At what biaxial strain in the (11-20) plane does the density of ZnSnN2 (R3m) reach 6.27 g/cm³ within 0.01 g/cm³? Runs with SevenNet-0 in SevenNet 0.13.0 settle this. Calculations are available only at 0, +0.75, +1.5 and +2.25 %, so the answer must be chosen from these settings.

At +0.75 %, the starting point, the result is 6.20 g/cm³. It is known that stretching a crystal usually lowers its density. The present value is too low, so the search moves to 0 % and obtains 6.27 g/cm³. This meets the target of 6.27 g/cm³ within the tolerance, and no further runs are needed.